This section determines, by LAK calculations in VASP, the share of Ga replaced by Al for which the lattice parameter a of Li2GaRh (F-43m) is 6.0189 Å, within 0.0009 Å. Results may be obtained at 0, 25, 50, 75 and 100 %, but not at intermediate or other settings.

At 0 %, the first run yields 6.0295 Å.
At the limit of the range the value obtained was higher than required. The search therefore moves inward to 25 %, for which the calculation gives 6.0242 Å.
The straight line through the two most recent points crosses the target at about 50 %. A run at 50 %, the nearest available setting, gives 6.0191 Å.
This satisfies the tolerance. In total the search comprised three runs.